Calculations with r2SCAN+D3(BJ) in the unnamed code are made for one candidate after another, to find which of 9 crystals of space group R-3 has an elastic constant C12 of 27.67 GPa within 5.00 GPa.

The table below lists the volume per atom for each candidate, taken from earlier calculations.

```
candidate	volume per atom (Å³)
MgGeO3	9.6
NaTaO3	12.6
Lu2O3	14.3
MgTiO3	10.1
Al2O3	8.8
MgSnO3	11.2
CdPSe3	24.7
CdAsSe3	25.7
NaNbO3	12.6
```

The choice is guided by earlier results for crystals of space group R-3: in these, a larger volume per atom mostly accompanies a lower elastic constant C12. Starting with MgTiO3, the result is 149.84 GPa. Since the result is too high, CdAsSe3 is chosen next for its larger volume per atom of 25.7 Å³. The result is 28.31 GPa. At 28.31 GPa, the result for CdAsSe3 meets the target of 27.67 GPa, and the search ends after two runs.